### The maximum zone-centre phonon frequency without LO shift across crystals that contain nitrogen: finding a match to a target

The task is to find, among 9 crystals that contain nitrogen, a crystal whose maximum zone-centre phonon frequency without LO shift is 683.26 cm⁻¹ to within 20.00 cm⁻¹. Candidates are computed one by one with PET-OMAD-S in UPET 0.3.1. We already have the mean atomic mass for all candidates. These values are listed here.

```
candidate  structure  mean atomic mass (u)
In4As2PN          Cm                    82
RbN3          P4/mmm                    32
InB3N4         P-43m                    25
LuScInN3        Imm2                    63
YSc2BN4       I4/mmm                    31
TaNbN           P3m1                    96
AlSbPN           R3m                    48
AlGa5PN5        P3m1                    40
TaV5CN5         P3m1                    43
```

The choice is guided by what earlier results show for crystals that contain nitrogen, namely that a higher mean atomic mass mostly comes with a lower maximum zone-centre phonon frequency without LO shift. Our first choice is LuScInN3. Its maximum zone-centre phonon frequency without LO shift is 519.48 cm⁻¹. Since this falls short, we choose a candidate with a lower mean atomic mass, namely AlSbPN (48 u). Its result is 646.48 cm⁻¹. From a straight line through the last two results, the target should lie at a mean atomic mass of about 44 u. Among the remaining crystals, TaV5CN5 is closest with 43 u. Its result is 708.62 cm⁻¹. The search ends without a match. On the results so far and the rule guiding the search, the crystal sought should have a mean atomic mass between 43 u and 48 u, yet none of the untried candidates falls in that range. The closest result was that of TaV5CN5, at 708.62 cm⁻¹.